This search looks for the biaxial strain in the (001) plane that brings the strain normal to the plane of MoSi2 (I4/mmm) to 1.06 %. A deviation of up to 0.09 % is accepted. All runs use PBEsol in GPAW 26.7.0. Only the settings -2.4, -1.2, +1.2 and +2.4 % were available for the runs.

The starting point is +1.2 %. It gives -0.42 %. The value obtained so far is too low. Since a crystal that is stretched in a plane usually gets thinner across it, the search moves to -1.2 %. This run gives 0.48 %. The last two runs suggest, on a straight line, a setting of about -2.7 %. The closest available choice is -2.4 %, which gives 1.03 %. The result is within the tolerance. No further runs are needed.

Each run mentioned so far appears in the table below. Rows follow the order in which the runs were made.

| strain (%) | normal strain (%) |
|---|---|
| 1.2 | -0.42 |
| -1.2 | 0.48 |
| -2.4 | 1.03 |